This search aimed to find the pressure that brings the mean nearest-neighbour distance of Sr2CrN3 (P-1) to 2.02 Å, within 0.01 Å. All runs used r2SCAN in VASP. Only the settings 0, 3, 6 and 12 GPa were available for the runs.

At 0 GPa, the first calculation gave 2.05 Å.

Because pressure usually brings the atoms closer together and the last result was too high, the next setting followed directly: 3 GPa. Its run gave 2.04 Å.

The change was in the right direction and not large enough, so the next run went further, to 6 GPa, giving 2.02 Å.

This was close enough to 2.02 Å, which ended the search after three runs.